The question here is which pressure brings the density of Ni3Sn4 (C2/m) to 10.03 g/cm³ within 0.06 g/cm³. It is answered with LDA calculations in CP2K. At settings other than 0, 5, 10, 15 and 20 GPa, no runs could be done.

Starting at 0 GPa gives a value of 9.12 g/cm³. Up to this point the value was too low. It is known that pressure raises the density, so the search moved to 10 GPa and obtained 9.77 g/cm³. A linear estimate based on the last two runs points to about 14.0 GPa. We therefore run at 15 GPa, the closest available setting, and obtain 10.05 g/cm³. The difference from the target is within the tolerance, and the search was complete after three runs.